The pressure is varied until the Poisson's ratio of CdTe (zinc blende) comes to 0.37, within 0.01. The runs use PBEsol in Quantum ESPRESSO. The available settings are 0, 1.5, 3 and 6 GPa, and no others can be run.

The first run, at 3 GPa, gives 0.39. The value lies above the target. Since the direction is not yet known, a second run follows at 6 GPa. It gives 0.43. A straight line through the last two runs reaches the target at about 1.5 GPa. The nearest available setting is 1.5 GPa, which gives 0.37. That lies within the tolerance around the target of 0.37. The search stops here.